This entry records a search over thickness of a film with (10-10) faces for GaInCu2O4 (P-3m1). The target is a minimum direct gap of 0.812 eV, within 0.010 eV, and each run is a PBEsol calculation in Quantum ESPRESSO. The available runs cover 5.4, 8.2, 10.9 and 13.6 Å and nothing in between.

The first run, at 10.9 Å, gives 0.776 eV.

Since the result is too low and one point gives no direction, I add a run at 8.2 Å. It gives 0.815 eV.

That is close enough, so no further runs were needed.